The question is which of 11 crystals of space group I4/mcm that contain oxygen has a density of 9.11 g/cm³, to within 0.20 g/cm³. We answer it with PBEsol calculations in Quantum ESPRESSO, one candidate at a time. The table collects the mean atomic mass of the candidates, which we know before starting.

```
candidate  mean atomic mass (u)
Ba3GeO5                    62.7
RuPbO3                     71.3
MgMnO3                     25.4
SrTiO3                     36.7
CaMoO3                     36.8
YAlO3                      32.8
ZrPb3O5                    88.1
GePb3O5                    86.0
MgHfO3                     50.2
ScAlO3                     24.0
TiPb3O5                    83.3
```

For crystals of space group I4/mcm that contain oxygen, earlier results link a higher mean atomic mass to a higher density in most cases, which directs the search.

We start with YAlO3, whose density comes out at 5.44 g/cm³.

The value falls short of the target, and we choose TiPb3O5, whose mean atomic mass is higher at 83.3 u. It gives 9.04 g/cm³.

The result identifies this crystal as the one sought.